Which of 8 gallium-doped crystals has a maximum gap near the Fermi level of 4.658 eV, within 0.100 eV? We calculate the maximum gap near the Fermi level one candidate at a time with LDA in VASP.

We already have the distance to the site's neighbours for all candidates from earlier calculations. Here they are:

```
candidate  crystal structure                             defect  mean distance to neighbours (Å)
SnSb2Te4                   –  Ga-doped, sheet, cell of 28 atoms                             2.97
Mg3Zn2O5                C2/m         Ga-doped, cell of 30 atoms                             2.05
MgZn3Se3S                 Pm         Ga-doped, cell of 32 atoms                             2.52
Si3Ge3N8                  Pm         Ga-doped, cell of 28 atoms                             1.86
Mg2ZnO3                 P3m1         Ga-doped, cell of 36 atoms                             1.88
Si2GeO6                   C2         Ga-doped, cell of 36 atoms                             1.81
La2Si3O9              P6_3/m         Ga-doped, cell of 28 atoms                             1.83
ScAlO3                   R3c         Ga-doped, cell of 40 atoms                             1.97
```

Among gallium-doped crystals, a larger distance to the site's neighbours has mostly gone with a smaller maximum gap near the Fermi level in earlier results. We use that to guide the choice.

To start, we calculate Ga-doped La2Si3O9 and get 4.426 eV. Too low a value calls for a smaller distance to the site's neighbours. The candidate Ga-doped Si2GeO6, with 1.81 Å, is calculated next and gives 4.603 eV. That fits the target of 4.658 eV, so this crystal is the answer.